### The density of crystals that contain arsenic and the search for a target value

Which of 11 crystals that contain arsenic has a density of 5.01 g/cm³, within 0.20 g/cm³? We calculated the density with PET-MAD-S 1.6 in UPET, one candidate at a time. The known mean atomic mass of every candidate is listed below.

| candidate | mean atomic mass (u) |
|---|---|
| AlB5As2P4 (P3m1) | 29.56 |
| AgAsSe2 (R-3m) | 85.18 |
| SbAsTe2S (C2/m) | 96.79 |
| Al4AsP3 (Amm2) | 34.47 |
| AlGa2AsP2 (Imm2) | 50.55 |
| Ga2In2As3P (Cm) | 78.10 |
| In6As5P (Cm) | 91.21 |
| BaPd2As2 (I4/mmm) | 100.00 |
| Mg2AsTe2 (P6_3/mmc) | 75.75 |
| Al6SbAs3P2 (P3m1) | 47.53 |
| RbMg2AsS (I-4m2) | 48.21 |

Among crystals that contain arsenic, a higher mean atomic mass mostly goes with a higher density, according to earlier results. This trend guided the search. The first candidate is Al6SbAs3P2. Its density is 3.41 g/cm³. The result falls short of the target. Ga2In2As3P, with its higher mean atomic mass of 78.10 u, gives 5.20 g/cm³. It is therefore the crystal we were looking for. The search took two runs.